Which of 12 single layers has an electron affinity of 1.30 eV, to within 0.10 eV? The electron affinity is obtained candidate by candidate from PBEsol calculations in Quantum ESPRESSO. From earlier calculations, the candidates have the following values of band gap.

```
candidate      band gap (eV)
Pt2SnSe4S2              1.69
AlN                     2.97
ScInSb4Se8Br2           1.19
CdHgCl4                 2.71
BiClO                   2.70
CrSBr                   0.43
Y2Te2Se                 0.76
ZrHf2SeS5               0.96
SnCl2                   2.22
Pt2SnTe4S2              1.07
CdPb5O6                 2.32
Ba3SO6                  3.08
```

Earlier results for single layers show that those with a larger band gap mostly have a smaller electron affinity. This trend guides the choice of candidates. For the first candidate, Y2Te2Se, the calculation gives 4.97 eV. The value lies above the target. The search therefore moves to AlN, with a larger band gap of 2.97 eV, and obtains 2.44 eV. As the result exceeds the target, the next candidate has a larger band gap. This is Ba3SO6, at 3.08 eV, which gives 1.35 eV. This crystal thus meets the target of 1.30 eV within the tolerance and ends the search after three runs.